Question: which of the 10 point defects in crystals that contain scandium has a maximum gap near the Fermi level of 2.110 eV, within 0.090 eV? The maximum gap near the Fermi level is calculated with PBEsol in Quantum ESPRESSO 7.5, one candidate at a time.

Earlier calculations give the following values of change in volume per atom for the candidates.

| candidate | crystal structure | defect | change in volume (%) |
|---|---|---|---|
| Sc2InN3 | Immm | Pb-doped, cell of 30 atoms | 2.8 |
| Sc2AlIn3N6 | P3m1 | 11.1% Hg | 0.8 |
| ScAl2InS6 | R3 | Ga-doped, cell of 40 atoms | 0.3 |
| Sc3In2N5 | R-3m | 20% S | 10.4 |
| YSc2InN4 | R-3m | 6.25% C | 0.7 |
| ScGa2InO6 | R3 | Sn-doped, cell of 40 atoms | 1.0 |
| Sc2Al2In3N7 | R3m | 14.3% O | 2.9 |
| ScZnGaO4 | R3m | N-doped, cell of 28 atoms | 0.5 |
| Y3ScO6 | R3 | Hf-doped, cell of 30 atoms | -1.5 |
| ScAl3N4 | Pm | 12.5% Si | 11.3 |

The choice is guided by earlier results for point defects in crystals that contain scandium, in which those with a larger change in volume per atom mostly have a smaller maximum gap near the Fermi level. Starting with Pb-doped Sc2InN3, the maximum gap near the Fermi level comes out as 1.028 eV. Too low. Next candidate, smaller in change in volume per atom: Hf-doped Y3ScO6 (-1.5 %), with 4.476 eV. The last two results, joined by a straight line, place the target near a change in volume per atom of 1.5 %. Sn-doped ScGa2InO6, with 1.0 %, comes nearest and gives 2.584 eV. After three runs, the search ends without a match. The results and the search rule place the required change in volume per atom between 1.0 % and 2.8 %, and none of the untried candidates falls in that range. The nearest value obtained is Sn-doped ScGa2InO6's, 2.584 eV.